This search goes through 13 crystals of space group P4/mmm that contain copper looking for an elastic constant C44 of 67 GPa within 2 GPa. The elastic constant C44 of each candidate comes from a separate EAM calculation in LAMMPS. From earlier calculations, the volume per atom of every candidate is already known:

```
candidate  volume per atom (Å³)
CoCuAg2                    14.6
Al9CuAg2                   16.3
Al6CuPt                    15.2
NiCu2Pt                    11.7
Fe6NiCu                    11.8
FeCu3                      11.9
NiCu2Ag                    13.3
CoCu9Pt2                   11.7
TaAl5CuW                   16.1
Co3NiCu4                   11.4
TaAl6Cu                    16.0
Cu2AgPt                    13.7
FeCu                       12.0
```

Among crystals of space group P4/mmm that contain copper, a larger volume per atom has mostly gone with a lower elastic constant C44 in earlier results, and the search uses this to choose candidates. To begin, we calculate FeCu3 and obtain 70 GPa. Above target. Going to a larger volume per atom, we calculate FeCu (12.0 Å³) and get 68 GPa. This crystal meets the target within the tolerance. The search took two runs in total.